### Searching among crystals that contain silicon for a given density

Which of 15 crystals that contain silicon reaches a density of 2.423 g/cm³, within 0.100 g/cm³? To answer this, the density is calculated with PBE in VASP 6.6.1, one candidate after another.

The table below lists the candidates together with their mean atomic mass, which is already known.

| candidate | structure | mean atomic mass (u) |
|---|---|---|
| Si4Se3 | P-42m | 50 |
| Y2SiO | P-4m2 | 55 |
| Zr4Si3 | C2/m | 64 |
| Si2Te3 | P2/m | 88 |
| Zn2Si3N3 | P-62m | 32 |
| Si3C2 | I4/mmm | 22 |
| SiSb2 | Pnnm | 91 |
| SiN | Pmna | 21 |
| SiO2 | I4_1/amd | 20 |
| Si4Ge | I4/mmm | 37 |
| GaSi2S2 | I4/mmm | 38 |
| Si7B | P-43m | 26 |
| MoSi2 | fluorite | 51 |
| BeSi | I-4m2 | 19 |
| Si4F | Im-3m | 26 |

Among crystals that contain silicon, a higher mean atomic mass has mostly gone together with a higher density in earlier results, which provides a guide for the search.

For the first candidate, Si4F, the result is 2.636 g/cm³.

With the value too high, the next choice is Si3C2, which has a lower mean atomic mass of 22 u and gives 3.200 g/cm³.

Contrary to what the rule of thumb suggests, the value for Si3C2 lies further from the target, and the mean atomic mass clearly does not account for everything. The search proceeds nonetheless. With the value too high, the next choice is BeSi, which has a lower mean atomic mass of 19 u and gives 2.063 g/cm³.

The result lies below the target, so the next candidate should have a higher mean atomic mass. This is SiN, whose mean atomic mass is 21 u, and it yields 2.480 g/cm³.

This is accordingly the crystal that the search set out to find.